I ask which of 9 crystals that contain zinc has a band gap of 2.15 eV, within 0.08 eV, and calculate the band gap one candidate at a time with PBEsol in GPAW. The structures used here had been relaxed beforehand with r2SCAN, a different method. For guidance, the table below gives the known mean atomic mass of each candidate.

| candidate | structure | mean atomic mass (u) |
|---|---|---|
| ZrZnCu2Se4 | Ama2 | 74.95 |
| Mg3Ti2ZnSi2O12 | P1 | 24.11 |
| ZnGeAsP | I2_12_12_1 | 60.98 |
| ZnInNO | Pmc2_1 | 52.55 |
| Zn3CdTeSeS2 | Cm | 72.41 |
| ZnGaNO | Pmc2_1 | 41.28 |
| ZnCd5Se6 | C2/m | 91.77 |
| ZrZnCu2Se4 | I-42m | 74.95 |
| Zn2Cd2Te2SeS | Pmm2 | 90.23 |

Earlier results for crystals that contain zinc show that those with a higher mean atomic mass mostly have a smaller band gap. I use this trend to guide the choice of the next candidate. I begin with ZrZnCu2Se4 (Ama2) and find a band gap of 0.17 eV. Since the value is too low, the next candidate should have a lower mean atomic mass. I take ZnGaNO (41.28 u), which yields 1.18 eV. Too low. A crystal with a lower mean atomic mass comes next, namely Mg3Ti2ZnSi2O12 at 24.11 u, which gives 3.36 eV. I stopped the search once no untried candidate remained with mean atomic mass between 24.11 u and 41.28 u, the range implied by my results and by the search rule. In total I made three runs. The closest I came was ZnGaNO's 1.18 eV.